The question is which of 11 crystals that contain silver has a mean nearest-neighbour distance of 2.68 Å, within 0.02 Å. The mean nearest-neighbour distance is calculated with PBEsol in VASP, one candidate at a time. The table below gives the known mean atomic mass of each candidate.

| candidate | structure | mean atomic mass (u) |
|---|---|---|
| ZrNi4Ag | F-43m | 72.31 |
| In4CuAg3S8 | Pm | 68.93 |
| K2LuAgI6 | Fm-3m | 112.24 |
| In2Ni4CuAg | Pm | 79.48 |
| Na2Ag2TeSe | P4mm | 78.05 |
| CoAgRu | I4mm | 89.29 |
| AgSbO3 | R-3 | 55.53 |
| NiAg2Sn | Pm | 98.29 |
| AlCo2Ag3 | P2/m | 78.08 |
| ScAgGe | P-62m | 75.15 |
| CoAg3 | Pmmm | 95.64 |

A rule of thumb from earlier work on crystals that contain silver: where the mean atomic mass is higher, the mean nearest-neighbour distance is mostly larger. This guides the choice here.

I started with AgSbO3, which gives 2.08 Å. That is too low, so the next candidate should have a higher mean atomic mass: CoAgRu, with 89.29 u. It gives 2.50 Å. Fitting a straight line to the last two results gives a mean atomic mass of about 103.76 u. The remaining candidate closest to that is NiAg2Sn (98.29 u), and it comes out at 2.69 Å. So this crystal is the one, found after three runs.